**Searching crystals of space group Fm-3m for a target maximum zone-centre phonon frequency without LO shift**

We seek, among 8 crystals of space group Fm-3m, a crystal whose maximum zone-centre phonon frequency without LO shift equals 185.2 cm⁻¹ to within 6.0 cm⁻¹, calculating the maximum zone-centre phonon frequency without LO shift of each candidate in turn with SIESTA 5.4.2 using optB88-vdW. The table below lists the volume per atom of each candidate, taken from earlier calculations.

| candidate | volume per atom (Å³) |
|---|---|
| Sr2ScNbO6 | 13.5 |
| Ba2TiPbO6 | 14.7 |
| BaSrZr2O6 | 14.8 |
| Na3As | 22.6 |
| BaSrHf2O6 | 14.4 |
| Mg2OsH6 | 8.3 |
| Ba2ZrPbO6 | 15.7 |
| NbAlPb2O6 | 12.4 |

Among crystals of space group Fm-3m, earlier results indicate that a larger volume per atom mostly goes together with a lower maximum zone-centre phonon frequency without LO shift, which served as a guide in selecting the next candidate.

Beginning with Ba2ZrPbO6, one obtains a maximum zone-centre phonon frequency without LO shift of 733.1 cm⁻¹. Too high a result leads next to Na3As, whose volume per atom of 22.6 Å³ is larger, and the calculation gives 182.2 cm⁻¹. This value matches the target of 185.2 cm⁻¹ within the tolerance, so this crystal is the one sought.